# Finding the right share of Ge replaced by Si for the transverse speed of sound of Ge (diamond)

In this part we want to find the share of Ge replaced by Si at which the transverse speed of sound of Ge (diamond) reaches 3.042 km/s, within 0.100 km/s. To answer this we ran calculations with PBEsol in GPAW. The runs were limited to 0, 37.5, 50, 87.5 and 100 %, so no other settings were available to us.

We started at 100 % and got 5.139 km/s. The value from the first run, at the extreme setting, was too high. With only one direction left to go, we moved on to 50 %. This run gave 3.801 km/s. A straight line through the last two runs reaches the target at about 22 %. The nearest setting we can use is 37.5 %, and it gives 3.568 km/s. A linear estimate based on the last two runs gives about 9 %. We ran 0 %, as close to that as possible, and obtained 3.005 km/s. The result at 0 %, 3.005 km/s, is within the tolerance, so 0 % is our answer. The search took four runs.